For ZrTiS4 (P-4m2), I searched for the pressure that sets its volume per atom to 18.4 Å³, within 0.1 Å³, using PBEsol in GPAW. I could only run the calculations at 0, 2, 4, 6 and 8 GPa, so the answer has to come from those settings.

I started at 0 GPa and got 18.8 Å³. So far the value was too high. It is well established that pressure lowers the volume per atom, so the next setting to try was 4 GPa, and it gave 18.1 Å³. By a straight line through the last two points, the target should lie around 2.3 GPa. At 2 GPa, the nearest setting, the result is 18.4 Å³. Since this is within the tolerance, there was no need for another run.